Using PET-MAD-S 1.6 in UPET, I calculated the bulk modulus for one candidate at a time, to find which of 13 crystals of three elements reaches 262.73 GPa within 8.00 GPa.

As a starting point, here are the volumes per atom of the candidates from earlier calculations.

```
candidate  structure  volume per atom (Å³)
TaW2Mo3           Pm                  16.2
TaNbMo2         P2/m                  16.8
Sr2ZnH6       I4/mmm                  11.8
CsK3Cl4        Pm-3m                  34.9
IrWGe2       Heusler                  14.5
LiGaS2         I-42d                  20.0
W3GeO8          Pmmm                  10.7
VRuGe          P-6m2                  14.0
BaLiBi         P-6m2                  33.8
W2SiGe3         Amm2                  14.6
Al3GaSb4          Pm                  29.4
HfSiSe        P4/nmm                  18.5
LiYF4           R-3m                  12.6
```

To choose the next candidate, I relied on earlier results for crystals of three elements: those with a larger volume per atom mostly show a lower bulk modulus.

The first calculation, for Al3GaSb4, gave 51.01 GPa. The result being too low, the next candidate was W3GeO8, which has a smaller volume per atom (10.7 Å³). It gave 267.42 GPa. The search can stop here, as this crystal matches the target value, 262.73 GPa.